Search among crystals that contain molybdenum for a crystal with a set density of states near the Fermi level

Among 12 crystals that contain molybdenum, a crystal with a density of states near the Fermi level of 0.28 states/eV per atom, within 0.03 states/eV per atom, is sought. Candidates are calculated one after the other with LDA in VASP. All calculations were performed on structures previously relaxed with PBEsol.

For all candidates, the mean atomic mass is known in advance. The values are given in the following table.

| candidate | structure | mean atomic mass (u) |
|---|---|---|
| MnMoB8 | P2/m | 23.7 |
| AlCo4Mo | F-43m | 59.8 |
| Ti3MoCN3 | Amm2 | 36.7 |
| Sr2NiMoS6 | Fm-3m | 52.2 |
| TaWMo | Fmm2 | 153.6 |
| MoSiC2 | P3m1 | 37.0 |
| TiMoSnC | Pmm2 | 68.6 |
| MoSi3C4 | P3m1 | 28.5 |
| Ti3MoSi3Ge | Pmm2 | 49.6 |
| MoSnPbC | Pmm2 | 108.5 |
| ZrMo3N4 | C2/m | 54.4 |
| MoGeSnC | Pmm2 | 74.8 |

The selection is guided by a trend seen in earlier results for crystals that contain molybdenum: where the mean atomic mass is higher, the density of states near the Fermi level is mostly higher as well.

A first calculation was made for MoGeSnC, giving 0.50 states/eV per atom.

The last result lies above the target, which points to a crystal with a lower mean atomic mass. Sr2NiMoS6, at 52.2 u, produces 0.78 states/eV per atom.

Contrary to the rule of thumb, Sr2NiMoS6 gave a value further from the target, which shows that the mean atomic mass does not decide the matter alone. The search was then continued. Since the result was too high, MnMoB8 was chosen next for its lower mean atomic mass of 23.7 u. A value of 0.21 states/eV per atom was obtained.

Drawing a straight line through the last two results gives a mean atomic mass of about 27.2 u for the target. Among those left, MoSi3C4 (28.5 u) is nearest, and it yielded 0.26 states/eV per atom.

Since this crystal meets the target, it is taken as the result of the search, which required four runs.